Here the task is to find, among 12 crystals that contain carbon, a crystal whose mean nearest-neighbour distance is 1.7335 Å, with a tolerance of 0.0200 Å. Each candidate is calculated separately with PBEsol, running VASP.

Each candidate comes with a known mean atomic mass, given in this table.

| candidate | structure | mean atomic mass (u) |
|---|---|---|
| Hf4C3N | Cmmm | 95.50 |
| KTi2PC | P4mm | 35.56 |
| Mg2CoNi4RhC2 | I4/mmm | 46.92 |
| ZrHf2CN2 | C2 | 81.37 |
| NbCrCN | P4/mmm | 42.73 |
| Hf3TiC4 | Pmmm | 78.92 |
| Si3GeC2 | P3m1 | 30.15 |
| TiCrAsC | R3m | 46.70 |
| Zr2TaC3 | P-3m1 | 66.57 |
| Ge7C | Pmn2_1 | 65.05 |
| Li2BC2 | I4/mmm | 9.74 |
| CeH3C3O6 | R3m | 21.17 |

Among crystals that contain carbon, a higher mean atomic mass has mostly gone with a larger mean nearest-neighbour distance in earlier results, so I let that steer the search.

My first choice is Hf4C3N, with a result of 2.2858 Å. That is too high, so I turn to a crystal with a lower mean atomic mass: Mg2CoNi4RhC2, at 46.92 u. It gives 2.0474 Å. Since the value lies above the target, I choose a crystal with a lower mean atomic mass. This is Li2BC2 (9.74 u), which gives 1.7243 Å. This is close enough to the target of 1.7335 Å, so I stop here with this crystal after three runs.